This search aimed to find the pressure that brings the mean nearest-neighbour distance of GeSnN2 (I-42d) to 2.059 Å, within 0.001 Å. All runs used PET-OMat-S in UPET. The possible settings were 0, 3, 6 and 9 GPa, and runs were restricted to these.

The first run, at 3 GPa, gave 2.046 Å.

Because pressure usually brings the atoms closer together and the last result was too low, the next setting followed directly: 0 GPa. Its run gave 2.059 Å.

This was close enough to 2.059 Å, which ended the search after two runs.